This search targets a density of 4.464 g/cm³ (within 0.009 g/cm³) for SnS2 (R-3m) by varying the biaxial strain in the (0001) plane. All runs use PET-MAD-S 1.6+D3(BJ) in UPET. Calculations were feasible at -1.6, -0.8, 0, +0.8 and +1.6 % and at no other setting.

The initial run at -1.6 % gives a value of 4.506 g/cm³.

At this point my result was too high. It is known that stretching a crystal usually lowers its density, so the next setting I chose was -0.8 %, and it yielded 4.460 g/cm³.

This is close enough to 4.464 g/cm³ to meet the tolerance, and I stopped there.